The question addressed here is which of 13 crystals that contain tungsten reaches a formation energy of −2.12 eV/atom, allowing a deviation of 0.10 eV/atom. Candidates were calculated singly with PBEsol in GPAW 26.7.0.

Each candidate is listed below together with its known mean atomic mass.

| candidate | structure | mean atomic mass (u) |
|---|---|---|
| TaNbW6Si6Ge2 | Fmm2 | 105.7 |
| Mn3W | Fm-3m | 87.2 |
| WMoO5 | C2/m | 51.4 |
| RuW | Imma | 142.5 |
| Ti3Al2W3C4 | P3m1 | 66.4 |
| Ta3NbW4 | Pmmm | 171.4 |
| TiWN | P4/nmm | 81.9 |
| CaWO4 | I4_1/a | 48.0 |
| Ta2IrW | P4/mmm | 184.5 |
| SrCaW2O8 | I-4 | 51.9 |
| NbWGe4 | C2/m | 94.5 |
| TaW | Cmme | 182.4 |
| MnW3B8 | Pm | 57.7 |

In earlier results for crystals that contain tungsten, crystals with a higher mean atomic mass have mostly shown a higher formation energy. This observation is used to choose among the candidates. A first calculation on TaNbW6Si6Ge2 yields 0.01 eV/atom. The next candidate is CaWO4, selected for its lower mean atomic mass of 48.0 u, since the previous value was too high. Its result is −2.69 eV/atom. Linear estimate from the last two points: target at a mean atomic mass of about 60.2 u. Closest remaining candidate: MnW3B8, at 57.7 u. Result: −0.36 eV/atom. The last two results define a straight line. It reaches the target at a mean atomic mass of about 50.4 u. Among those left, WMoO5 is closest, at 51.4 u, and gives −2.05 eV/atom. The result falls within the tolerance, so this crystal is the one that was looked for, and the search ends after four runs.